The question is at which biaxial strain in the (0001) plane the in-plane stress of TiNbAlC (P-3m1) reaches 2.6 GPa, within 0.5 GPa. Calculations with PBE in CP2K answer it. The permitted settings are -1.5, -0.75, +0.75 and +1.5 %. Runs at other settings are not possible.

Starting at -1.5 % gives a value of -5.5 GPa. The value so far is too low. It is known that more stretching needs more tensile stress. The next setting is chosen on the side this points to. That setting is -0.75 %. It gives -2.7 GPa.

A straight line through the last two runs reaches the target at about +0.67 %. The nearest available setting is +0.75 %. It gives 2.5 GPa. The run at +0.75 % gives 2.5 GPa. This is close enough to 2.6 GPa. In total, three runs were needed.